Calculations with PBE in VASP, made one candidate at a time, are used to find which of 10 crystals of space group Pm that contain sulfur reaches an effective electron mass of 0.16 mₑ, within 0.04 mₑ. Earlier calculations already give the band gap of each candidate, as the table below shows.

```
candidate,band gap (eV)
Cd3HgSeS3,0.44
Mg8TeSeS6,1.97
SrPbS2O6,3.66
BaSr7Zn4S12,2.36
Mg4Te2SeS,1.54
Zn7HgSeS7,1.23
Ba5Sr3Zn4S12,2.17
Sb4Te4SeS,0.30
Sr2Al3InS8,3.05
Cd3HgSb4S8Cl4,1.46
```

Looking at earlier results for crystals of space group Pm that contain sulfur, a larger band gap generally comes with a larger effective electron mass. This trend, limited to crystals of space group Pm that contain sulfur, shapes the search.

1. Beginning with Cd3HgSb4S8Cl4, we obtain an effective electron mass of 0.46 mₑ.
2. Since the value is above the target, a crystal with a smaller band gap comes next. Sb4Te4SeS, whose band gap is 0.30 eV, yields 0.15 mₑ.

This is the crystal being sought, so the search ends here.